The pressure required for a set mean nearest-neighbour distance in V (bcc)

For V (bcc), the mean nearest-neighbour distance depends on the pressure. Using PET-MAD-S 1.6 in UPET, we search for the pressure that gives 2.586 Å, within 0.002 Å. Consider only 0, 1.5, 3 and 6 GPa, since runs at any other setting are not possible here.

Start with 0 GPa. The result is 2.596 Å.

The current result is too high. It is known that pressure usually brings the atoms closer together. The search therefore moves to 1.5 GPa, which gives 2.586 Å.

Since this agrees with the target 2.586 Å within the tolerance, the search stops here.